The task is to find, among 11 films that contain cadmium, a crystal with an ionisation energy of 5.18 eV, within 0.03 eV. Each candidate is calculated in turn with PBEsol in VASP. Here is the mean nearest-neighbour distance of each candidate, as found in earlier calculations.

```
candidate,crystal structure,film,mean nearest-neighbour distance (Å)
CdCl2(001),Pnnm,5.8 Å,2.434
CdHg4S5(100),Imm2,8.3 Å,2.477
Cd2AsCl(11-20),P3m1,6.6 Å,2.552
ZnBeCdSe3(11-20),P3m1,5.9 Å,2.329
HgCdTe2(11-20),R3m,6.9 Å,2.773
Mg2Cd2HgS5(11-20),R3m,8.2 Å,2.433
Zn3Cd2Te2S3(11-20),R3m,6.1 Å,2.388
ZnCdO2(11-20),P3m1,6.8 Å,1.968
Sr3Cd2O5(001),–,"13 Å, Cd at the surface",2.409
Cd4HgTe5(11-20),R3m,9.2 Å,2.768
CdHgSeS(11-20),R3m,8.5 Å,2.511
```

In earlier results for films that contain cadmium, mean nearest-neighbour distance and ionisation energy mostly move in opposite directions: a larger mean nearest-neighbour distance tends to mean a lower ionisation energy.

The search begins with ZnCdO2(11-20), which gives 5.86 eV.

We need to come down, so we try a larger mean nearest-neighbour distance: ZnBeCdSe3(11-20) at 2.329 Å, which gives 5.81 eV.

That is too high, so the next candidate should have a larger mean nearest-neighbour distance: Cd2AsCl(11-20), with 2.552 Å. It gives 5.31 eV.

Too high. We move to Cd4HgTe5(11-20), whose mean nearest-neighbour distance is larger at 2.768 Å, and get 5.19 eV.

That matches the target of 5.18 eV, so this is the crystal we were looking for, found after four runs.